## Dependence of the density of Na4AsBr (I4/mmm) on biaxial strain in the (001) plane

To locate the biaxial strain in the (001) plane that brings the density of Na4AsBr (I4/mmm) to 2.56 g/cm³ (tolerance 0.01 g/cm³), we carried out a series of vdW-DF-C09 calculations with SIESTA. Calculations are available only at the following settings: -3, -2, -1 and 0 %.

The first setting, 0 %, gives a value of 2.43 g/cm³. It is known that stretching a crystal usually lowers its density. As the value so far was too low, the search moved to -1 %, where the result was 2.47 g/cm³. From a linear estimate based on the last two runs, the target should be reached near -3.2 %. The run at -3 %, the nearest available setting, gives 2.56 g/cm³. This agrees with the target of 2.56 g/cm³ within the tolerance, and the search ends after three runs.